## Dependence of the density of Zn2As2O7 (C2/m) on biaxial strain in the (010) plane

Problem: find the biaxial strain in the (010) plane at which the density of Zn2As2O7 (C2/m) reaches 4.75 g/cm³ within 0.01 g/cm³. The density is calculated with PET-OMat-S in UPET. Runs can be performed at -2, -1, 0, +1 and +2 %, and at no other setting.

At +1 % the calculation yields 4.70 g/cm³. It is known that stretching a crystal usually lowers its density. With the present value too low, the next run uses 0 % and gives 4.75 g/cm³. The tolerance is met, and no further runs are needed. The search took two runs.